At which biaxial strain in the (001) plane does the volume per atom of GaIn3Sb4 (Cm) come to 34.687 Å³, to within 0.030 Å³? Calculations with PBE in VASP are used to find out. Permitted settings for the runs: -1.5, -1, -0.5 and 0 %.

Run 1 at 0 % gives 34.857 Å³.

So far the value is too high. It is known that stretching a crystal usually gives it more volume. The next setting is therefore -1 %, which gives 34.464 Å³.

The linear estimate is -0.43 %. The next run is therefore at -0.5 %, and it gives 34.669 Å³.

The result is within the tolerance, so no further runs are needed. Total: three runs.

The runs described above are listed below in the order in which they were performed.

| strain (%) | volume per atom (Å³) |
|---|---|
| 0 | 34.857 |
| -1 | 34.464 |
| -0.5 | 34.669 |